### Adjusting biaxial strain in the (110) plane to reach a given mean nearest-neighbour distance in GaP (zinc blende)

Task: find the biaxial strain in the (110) plane at which the mean nearest-neighbour distance of GaP (zinc blende) reaches 2.3544 Å, within 0.0020 Å. Calculations with PBEsol in VASP answer this. Only the following settings are available for runs: -2, -1, 0, +1 and +2 %.

The first run, at -2 %, gives 2.3220 Å.

The current value is too low, and stretching a crystal usually moves its atoms apart. The search therefore moves to -1 %. The result there is 2.3373 Å.

A straight-line estimate gives about +0.1 %. The nearest setting, 0 %, yields 2.3535 Å.

With this result inside the tolerance, the search ends. It took three runs.